Which of 17 crystals that contain lead has a volume per atom of 30.13 Å³, within 0.80 Å³? To answer this, the volume per atom is calculated for one candidate at a time with r2SCAN in VASP. The mean atomic mass is already known for every candidate and is listed below.

```
candidate,structure,mean atomic mass (u)
RuPbAsP,P3m1,104
Pb4TeSeS2,Fmm2,137
PbTiO3,R3m,61
YPbPS,P4/mmm,90
SiGePbO6,P2,45
MgPb2TeSe2,I4/mmm,121
CdSnPbTe3,P3m1,137
ZrSn2PbO6,Fm-3m,63
ZnPb3S4,Pm-3m,102
SnPbSe2,R3m,121
Ca4SnPbO8,P2/m,44
CeCuPbO4,I4mm,68
HfTi2Pb3O9,P4/mmm,69
BaMg2Pb,P4/mmm,98
ZnPb3Te4,Cmmm,150
Pb4Te3S,Pm-3m,155
Sr2HfPbO6,P4/mmm,66
```

Guided by earlier results for crystals that contain lead, in which a higher mean atomic mass mostly came with a larger volume per atom, the search picks its candidates accordingly.

First in line is ZnPb3Te4. Its calculated volume per atom is 32.00 Å³. Too high a result leads to Pb4TeSeS2, a candidate with a lower mean atomic mass (137 u). The calculation gives 30.22 Å³. Since its value falls within the tolerance, this crystal is the one sought.